Al4SnO8 (C2/m): choosing the biaxial strain in the (001) plane to reach a given volume per atom

I searched for the biaxial strain in the (001) plane at which the calculated volume per atom of Al4SnO8 (C2/m) equals 10.658 Å³ within 0.020 Å³. All runs used SevenNet-0 in SevenNet. Only a fixed set of settings could be run, namely -1.5, -0.75, 0, +0.75 and +1.5 %.

I began at 0 %, which gave 10.882 Å³. It is known that stretching a crystal usually gives it more volume. Because the current value was too high, this pointed to -0.75 % as the next setting, and the run there gave 10.768 Å³. The last two runs, joined by a straight line, point to about -1.47 %. I therefore calculated at -1.5 % and obtained 10.657 Å³. This falls within the tolerance, and the search was complete.